## Which of the crystals of space group I-42m reaches the wanted band gap

Using GPAW with PW91, the workflow calculates the band gap of 11 crystals of space group I-42m one by one until it finds a value of 4.2 eV, within 0.2 eV. Structural relaxation was carried out earlier with PBE, and the relaxed structures served as input for these calculations.

The table below gives the mean atomic mass of each candidate, which is available before the search begins.

```
candidate,mean atomic mass (u)
ZrAu4S4,112
Al8Bi2SbAs5,71
TiAu4S4,107
Zr3HfO8,48
Li3SbTe4,82
Li3AsTe4,76
Al4BiSb2As,79
LuYGa2O6,50
BaLi2SnSe4,73
InTl2SbS4,97
HfAu4S4,122
```

Earlier results for crystals of space group I-42m indicate that a higher mean atomic mass mostly goes with a smaller band gap, and the workflow uses this to choose among the candidates. Beginning with InTl2SbS4, the workflow obtains a band gap of 0.9 eV. With the last result too low, LuYGa2O6 is chosen next for its lower mean atomic mass of 50 u. Its calculation gives 3.8 eV. The result falls short of the target, so the search moves to Zr3HfO8, whose mean atomic mass of 48 u is lower. It gives 4.2 eV. This crystal is therefore the one the search was looking for, and the search ends after three runs.